For Ba3Sn2Te7 (I4/mmm), the task is to find the pressure at which the lattice parameter c comes to 28.747 Å, give or take 0.020 Å. The runs were done with MACE-MPA-0 in MACE 0.3.16. Keep in mind that we can only run the calculations at 0, 0.5, 1 and 2 GPa, so the answer has to be one of those settings.

Starting at 0 GPa, the value is 28.963 Å.
The current result is too high, and pressure usually shortens the lattice parameters. Putting those two together, the next setting to try was 0.5 GPa. It gave 28.839 Å.
From the last two runs, a linear estimate gives about 0.87 GPa. Taking the nearest available setting, 1 GPa, the result is 28.737 Å.
That is within the tolerance, so the search stops here.